Screening crystals of 5 elements for Debye temperature

Given 12 crystals of 5 elements, we look for one whose Debye temperature equals 261.8 K within 20.0 K, calculating candidates one by one with MACE-MPA-0 in MACE 0.3.16. The table lists the known mean atomic mass of every candidate.

| candidate | structure | mean atomic mass (u) |
|---|---|---|
| AlGa2InBi2As2 | Pm | 106 |
| Ti2MnAl2FePd2 | P-4m2 | 59 |
| ZrSi4GeSn2O16 | Fmmm | 32 |
| LaLuTaAsO8 | Cm | 58 |
| Y2Sc2AlInN6 | P2/m | 41 |
| ScInSiGeO7 | P1 | 34 |
| CdCuAgSiS4 | I-4 | 55 |
| Ti3Ag2P6TeO24 | R3 | 29 |
| Na2Li2TaNb3O12 | R3 | 36 |
| Ga3InSbAs2P | Pm | 78 |
| YTaSiGeO8 | I-4m2 | 42 |
| Y2Re4Si2BC | C2/m | 100 |

Earlier results for crystals of 5 elements show that those with a higher mean atomic mass mostly have a lower Debye temperature. This guides the choice of the next candidate.

We begin with Na2Li2TaNb3O12 and obtain 450.4 K.

This result is too high. A crystal with a higher mean atomic mass is tried next. That is Ti2MnAl2FePd2, with a mean atomic mass of 59 u. It gives 404.8 K.

The value exceeds the target, so the choice moves to a higher mean atomic mass. Ga3InSbAs2P (78 u) gives 253.9 K.

This crystal is the one sought, and the search ends.